## Target density within crystals that contain cobalt

The target is a density of 4.9 g/cm³, within 0.2 g/cm³. The candidates are 15 crystals that contain cobalt. One candidate at a time is calculated with revPBE in GPAW. The mean atomic mass of each candidate is already known. The table lists it.

| candidate | structure | mean atomic mass (u) |
|---|---|---|
| CoNi2Sn | F-43m | 74 |
| LaCo2Si2 | I4/mmm | 63 |
| NaCoO2 | R-3m | 28 |
| TiCo | CsCl type | 53 |
| AlCo | WC type | 43 |
| InFeCo2 | Heusler | 72 |
| MgFeCo2 | Heusler | 50 |
| CoPt2Si6 | I4/mmm | 69 |
| FeCo | CsCl type | 57 |
| CdFeCo2 | Heusler | 72 |
| TiNbCo4 | F-43m | 63 |
| CoNi2Si6 | I4/mmm | 38 |
| CoAuSe2 | R3m | 103 |
| GaCo | CsCl type | 64 |
| CoSe | NiAs type | 69 |

The choice of candidate follows a rule for crystals that contain cobalt. In earlier results, a higher mean atomic mass mostly came with a higher density. The search starts with GaCo. The result is 8.7 g/cm³. The value is too high. The search moves to a lower mean atomic mass. For CoNi2Si6, with 38 u, the result is 4.8 g/cm³. This is the crystal sought. The search stops after two runs.